For SiGeO4 (Cmmm), the pressure giving a minimum direct gap of 3.19 eV, to within 0.01 eV, was sought through a series of calculations with PBEsol in FLEUR. Only the settings 0, 1.5, 3 and 6 GPa were open to calculation.

The first run, at 0 GPa, gave 3.04 eV. At the outermost setting, the first run had returned a value below the target. The search continued on the one remaining side with 3 GPa, which gave 3.19 eV. This was within the tolerance, and the search ended.